## Target density of YB2 (P6/mmm): search over strain along [11-20] under uniaxial stress

At which strain along [11-20] under uniaxial stress does the density of YB2 (P6/mmm) reach 5.004 g/cm³, within 0.005 g/cm³? Calculations with r2SCAN in the unnamed plane-wave code answer this. The available settings are limited to -1, 0, +1 and +2 %.

Starting at 0 % gives 5.037 g/cm³. So far the result is too high, and because stretching a crystal usually lowers its density, the search moves to +1 %: 5.002 g/cm³. This meets the target within the tolerance. The search ends after two runs. Exactly 5.004 g/cm³ lies at about +0.94 %, by interpolation between runs.